The question is which of 10 crystals that contain titanium has a density of states near the Fermi level of 0.41 states/eV per atom, within 0.02 states/eV per atom. The density of states near the Fermi level is calculated with PBEsol+SOC in FLEUR MaX-R8.1, one candidate at a time. The crystal structures had been relaxed with PBEsol before these calculations.

The mean atomic mass of each candidate is already known and is listed below.

```
candidate         mean atomic mass (u)
TiTaAl2 (P4/mmm)                 70.70
TiVB2 (P4/mmm)                   30.11
TiVSi2 (P4/mmm)                  38.74
TiVC2 (P4/mmm)                   30.71
TiN (rock salt)                  30.94
TiW2 (I4/mmm)                   138.52
TiRu (CsCl type)                 74.47
TiVGe2 (P4/mmm)                  61.02
Ti3Sb (Pm-3n)                    66.34
TiB2 (P6/mmm)                    23.16
```

The choice of candidates rests on earlier results for crystals that contain titanium: those with a higher mean atomic mass mostly have a higher density of states near the Fermi level.

For TiVB2, the first candidate, the result is 0.38 states/eV per atom. Since the value is too low, the next choice is TiN, whose mean atomic mass is higher at 30.94 u. The result is 0.40 states/eV per atom. This is the crystal in question. The search is finished after two runs.